Search of crystals that contain germanium for a target mean nearest-neighbour distance

Among 11 crystals that contain germanium, one with a mean nearest-neighbour distance of 2.3272 Å, within 0.0200 Å, is sought. Calculations use PBE in VASP 6.6.1, one candidate per run. The mean atomic mass of each candidate is already known and is listed below.

| candidate | structure | mean atomic mass (u) |
|---|---|---|
| KLaAl2Ge2 | Pmm2 | 63 |
| GaIn10Ge | C2 | 108 |
| FeCo3Si3Ge | R3 | 49 |
| Pt2Ge | P6_3/mmc | 154 |
| LaIrGe3 | I4mm | 110 |
| SiGe3Pb4 | Pm | 134 |
| Si14GeSn | Amm2 | 37 |
| Hf5GeN8 | Pm | 77 |
| Si3Ge4Sn | P-4m2 | 62 |
| Zn2FeRu3Ge2 | I4mm | 79 |
| Si4Ge4SnC | Cm | 53 |

Guide for crystals that contain germanium: a higher mean atomic mass mostly means a larger mean nearest-neighbour distance, according to earlier results.

The first candidate is KLaAl2Ge2, with a mean nearest-neighbour distance of 2.7784 Å. To bring the value down, a crystal with a lower mean atomic mass is taken: FeCo3Si3Ge, at 49 u. Its result is 2.3219 Å. The target of 2.3272 Å is met by this crystal, and the search stops here.